Target for this search: a surface energy of 0.4 J/m², within 0.1 J/m², among 10 films with (10-10) faces. Candidates are calculated in turn with SevenNet-0 in SevenNet 0.13.0. Each candidate's mean nearest-neighbour distance, taken from earlier calculations, appears in the following table.

\begin{tabular}{lrrr}
\hline
candidate & crystal structure & film & mean nearest-neighbour distance (Å) \\
\hline
CaGe2(10-10) & P6\_3mc & 3.5 Å & 2.7353 \\
ZnGaAu(10-10) & P-62m & 12.5 Å & 2.6671 \\
FeNi(10-10) & R-3m & 5.7 Å & 2.4615 \\
Mg3N2(10-10) & P6\_3/mmc & 6.0 Å & 2.0467 \\
TiSe(10-10) & NiAs type & 8.7 Å & 2.5185 \\
NiRu(10-10) & R-3m & 3.7 Å & 2.3605 \\
CoCu(10-10) & NiAs type & 8.6 Å & 2.4291 \\
YMgTl(10-10) & P-62m & 19.4 Å & 3.0201 \\
MgZn2(10-10) & P6\_3/mmc & 8.9 Å & 2.7111 \\
PtBi(10-10) & NiAs type & 15.1 Å & 2.8257 \\
\hline
\end{tabular}

For films with (10-10) faces, earlier results indicate that surface energy mostly falls where mean nearest-neighbour distance is larger. The search uses this to pick candidates.

For the first candidate, MgZn2(10-10), the surface energy comes out at 0.7 J/m².

Since the result is too high, PtBi(10-10) is chosen next for its larger mean nearest-neighbour distance of 2.8257 Å, and it gives 0.5 J/m².

Being within the tolerance, this crystal concludes the search.